For HfSe2 (CdI2 type), the share of Hf replaced by Zr is adjusted until the density comes to 7.4 g/cm³, within 0.1 g/cm³. The density is calculated with PBE+D3(BJ) in the unnamed code. Runs are available only at 0, 33.3, 66.7 and 100 %.

At 33.3 %, the first run gives 7.0 g/cm³.

This is below the target. A second run at 66.7 % is needed to see the trend. It gives 6.3 g/cm³.

From a straight line through the last two runs, the target lies at about 14 %. At 0 %, the nearest setting, the result is 7.7 g/cm³.

The settings 0 % and 33.3 % are neighbours. The target of 7.4 g/cm³ lies between their results. Neither result is within the tolerance. The closer one is 0 %, with 7.7 g/cm³. A straight line between the two results reaches the target at about 14 %.